**Finding the share of Al replaced by Ga that gives MgAl2O4 (R3m) a target mean nearest-neighbour distance**

The aim is to find the share of Al replaced by Ga at which MgAl2O4 (R3m) has a mean nearest-neighbour distance of 1.899 Å (tolerance 0.003 Å). Calculations were run with PBEsol in the unnamed plane-wave code. The available settings are limited to 0, 25, 50, 75 and 100 %.

The first run, at 75 %, gives 1.913 Å. Too high so far. To establish the direction, a second point is taken at 25 %, which yields 1.875 Å.

On a straight-line estimate the target falls at about 57 %, so the next run is at the nearest setting, 50 %. It gives 1.901 Å. The value is accepted, being within the tolerance, and the search ends.